Our goal here: a volume per atom of 20.38 Å³ for NaLiV2Se4 (P2/m), within 0.01 Å³, by choosing the right strain along [001] under uniaxial stress. All runs are done with MACE-MPA-0 in MACE 0.3.16. You can pick from -0.75, 0, +0.75 and +1.5 %, and no other settings are possible for the runs.

Starting at 0 %, we obtain 20.43 Å³. The result so far is too high. Since stretching a crystal usually gives it more volume, the next run uses −0.75 %, which gives 20.38 Å³. That falls within the tolerance, so the search is finished.